Which of 9 crystals of three elements has a transverse speed of sound of 2.254 km/s, within 0.070 km/s? The transverse speed of sound is calculated with MACE-MPA-0 in MACE, one candidate at a time.

Earlier calculations give the volume per atom for every candidate, as listed below.

| candidate | structure | volume per atom (Å³) |
|---|---|---|
| NbVC | P3m1 | 12.587 |
| GaIn5As6 | Cm | 28.725 |
| HfNb3N4 | Pm-3m | 11.220 |
| NiRuSi4 | C2/m | 14.100 |
| BeSeO4 | I-4 | 13.625 |
| Ta3Nb4C7 | C2/m | 11.337 |
| TiAl6Co | P-6m2 | 15.488 |
| ThCo2Si2 | I4/mmm | 15.613 |
| Hf3Ge3N8 | P-6 | 14.800 |

The choice among crystals of three elements is guided by earlier results. Within crystals of three elements, a larger volume per atom mostly comes with a lower transverse speed of sound.

For NbVC, the first candidate, the transverse speed of sound comes out as 3.156 km/s. Since the value is above the target, ThCo2Si2 is chosen for its larger volume per atom of 15.613 Å³. Its result is 3.064 km/s. The result exceeds the target. GaIn5As6, whose volume per atom is larger at 28.725 Å³, follows and gives 2.026 km/s. Expected range for the volume per atom: 15.613 Å³ to 28.725 Å³, from the results so far and the search rule. Target: 2.254 km/s. No untried candidate falls inside this range. Nearest computed value: 2.026 km/s, for GaIn5As6.